# Adjusting share of Ru replaced by Ir to reach a set bulk modulus for RuO2 (rutile)

Objective: a bulk modulus of 241.0 GPa ± 1.0 GPa for RuO2 (rutile), reached by adjusting the share of Ru replaced by Ir. Method: MACE-MPA-0, run in MACE. The search is confined to 0, 25, 50, 75 and 100 %, since runs are possible at these settings only.

The first run, at 100 %, gives 256.1 GPa. Setting 50 % was chosen next. The first run, at the end of the available range, had given a value above the target, which leaves only settings on one side. The run with 50 % gives 248.5 GPa. Fitting a straight line to the last two results puts the target near 1 %. A run at 0 %, the nearest available setting, yields 226.7 GPa. A straight line through the two latest points meets the target near 33 %, so 25 % is chosen. Result: 240.8 GPa. The search ends here, since the result is close enough to the target. Total: four runs.